# Lattice parameter a across a set of crystals with the Heusler structure that contain gold

We search 10 crystals with the Heusler structure that contain gold for a lattice parameter a of 6.4844 Å, within 0.0080 Å, calculating one candidate at a time with PET-OMAD-S in UPET.

The table below gives the known mean atomic mass of every candidate.

\begin{tabular}{lr}
\hline
candidate & mean atomic mass (u) \\
\hline
LiZn2Au & 83.7 \\
AuPd2Bi & 154.7 \\
TiInAu2 & 139.2 \\
ScInAu2 & 138.4 \\
Cd2AgAu & 132.4 \\
HfAlAu2 & 149.9 \\
MgAg2Au & 109.3 \\
YAu2Sn & 150.4 \\
HfInAu2 & 171.8 \\
HfGaAu2 & 160.5 \\
\hline
\end{tabular}

Earlier results for crystals with the Heusler structure that contain gold show that those with a higher mean atomic mass mostly have a larger lattice parameter a. This trend guides the choice of candidates. For the first candidate, YAu2Sn, the lattice parameter a comes out as 6.9254 Å. This lies above the target. With its lower mean atomic mass of 83.7 u, LiZn2Au is calculated next and gives 6.1129 Å. A linear estimate from the last two results places the target near a mean atomic mass of 114.2 u. The closest remaining candidate is MgAg2Au, at 109.3 u, with 6.4793 Å. This result lies within the tolerance, so this crystal is the one looked for.